Calculations with GLLB-SC in GPAW 26.7.0 are used to find, among 12 crystals of four elements, a crystal whose band gap equals 1.560 eV to within 0.200 eV. Only one candidate is calculated at a time. The geometries were not relaxed in these calculations but had been optimized earlier with PBE. For all candidates, the mean atomic mass is available beforehand. The values are listed below.

```
candidate    structure  mean atomic mass (u)
HfSiSnO6            P2                    47
ZrHfPb2O6       P4/mmm                    78
Mg5Cd5Se8S2         Cm                    69
NaInGeS4          P6_3                    48
SrAgOF          P4/nmm                    58
ScGa2BP4            Pm                    40
CaHfAl2O6         Imm2                    37
Ge2SnTeS2         P3m1                    76
Ca2WMoO8            C2                    41
ZnCdTeSe          P3m1                    96
NaLiNb2O6           R3                    31
BaZrAg2Te4        Cmm2                   119
```

For crystals of four elements, a higher mean atomic mass has been found in earlier results to go mostly with a smaller band gap, and the selection was guided accordingly.

The first candidate is NaInGeS4, for which a band gap of 2.488 eV is obtained.

As the value exceeds the target, a candidate with a higher mean atomic mass is chosen, namely SrAgOF (58 u), which yields 1.550 eV.

This is within the tolerance of the target, 1.560 eV, and this crystal is therefore identified as the one sought. The search ended after two runs.